**Selecting from crystals that contain mercury by formation energy**

We look among 11 crystals that contain mercury for one whose formation energy equals -0.174 eV/atom to within 0.020 eV/atom. Each candidate in turn receives a PBEsol calculation in Quantum ESPRESSO 7.5. Each candidate comes with a known mean atomic mass, listed here.

| candidate | mean atomic mass (u) |
|---|---|
| ZnHgS2 (P3m1) | 83 |
| CdHg6Te4Se3 (R3m) | 147 |
| Zn3HgPbS5 (R3m) | 76 |
| HgPbSe2 (P-4m2) | 141 |
| Hg3Pb2Te5 (I-4m2) | 165 |
| Hg6Pb2Te6SeS (R3m) | 156 |
| Zn5HgTe4Se2 (P3m1) | 100 |
| Mg2ZnHgTe3S (Pmm2) | 91 |
| Hg2SeS (R3m) | 128 |
| Hg2PI (R3m) | 140 |
| Ba2In2HgO6 (R-3m) | 73 |

Among crystals that contain mercury, a higher mean atomic mass mostly goes with a higher formation energy, as earlier results show. The search uses this relation to choose its candidates. We begin with Zn3HgPbS5, which gives -0.537 eV/atom. We are below the target and move to Zn5HgTe4Se2, whose mean atomic mass of 100 u is higher. This gives -0.386 eV/atom. Since the result falls short of the target, the next candidate has a higher mean atomic mass. We take Hg2SeS (128 u) and find -0.180 eV/atom. The result meets the target of -0.174 eV/atom, so this crystal is the one sought.